We look for the strain along [110] under uniaxial stress that brings the transverse strain of SiO2 (P2_13) to -0.38 % within 0.04 %, using PBEsol in VASP. Only -2.4, -1.2, +1.2 and +2.4 % are available as settings for the runs.

We begin with +2.4 %. The result is 0.45 %. We start at the end of the available settings, and the value comes out too high. The remaining settings all lie on one side, so we take +1.2 % next and find 0.28 %. The linear estimate from the last two runs points to about -3.5 %. We run at -2.4 %, the closest available setting, and obtain -0.40 %. With this run the target -0.38 % is met within the tolerance. The search is complete after three runs.

All runs from the steps above appear below, in the order of calculation.

```
strain (%)  transverse strain (%)
2.4                          0.45
1.2                          0.28
-2.4                        -0.40
```